This brief looks for the biaxial strain in the (0001) plane at which Ti3Pb (P6_3/mmc) has a density of 7.889 g/cm³, to within 0.020 g/cm³. The calculations use PBEsol and are run with VASP 6.6.1. For reference, the available settings are 0, +1.2, +2.4 and +3.6 %, and no others.

At 0 %, the first calculation yields 8.140 g/cm³.

The value so far is too high. Since stretching a crystal usually lowers its density, the next run moves to +1.2 %, which gives 8.017 g/cm³.

A linear estimate based on the two most recent runs points to about +2.4 %. Running at the nearest setting, +2.4 %, gives 7.899 g/cm³.

The value is now close enough to 7.889 g/cm³, and the search ends after three runs.